Tuning the uniaxial stress of Al2In4Sb3As3 (P3m1) by strain along [11-20] under uniaxial stress

The question considered here is the strain along [11-20] under uniaxial stress at which Al2In4Sb3As3 (P3m1) attains a uniaxial stress of 0.47 GPa, with a tolerance of 0.10 GPa. Calculations with PET-OMat-S, carried out in UPET, are used to answer it. Calculations are available only at -1.6, -0.8, +0.8 and +1.6 %.

Starting at -1.6 %, the calculation gives -1.07 GPa. The value obtained so far is too low. Since more stretching needs more tensile stress, the next setting is +0.8 %, which gives 0.47 GPa. This is within the tolerance of the target, and the search ends here.